The target is a lattice parameter c of 3.138 Å for RuO2 (rutile), with a tolerance of 0.001 Å. The setting varied is the pressure. Each run uses optB88-vdW in CP2K. The set of possible settings was limited to 0, 1.5, 3 and 6 GPa.

We begin at 3 GPa. The result is 3.134 Å.

The value obtained so far is too low. Since pressure usually shortens the lattice parameters, the search moves to 1.5 GPa. This run gives 3.138 Å.

This is close enough to the target value of 3.138 Å. The search therefore ends.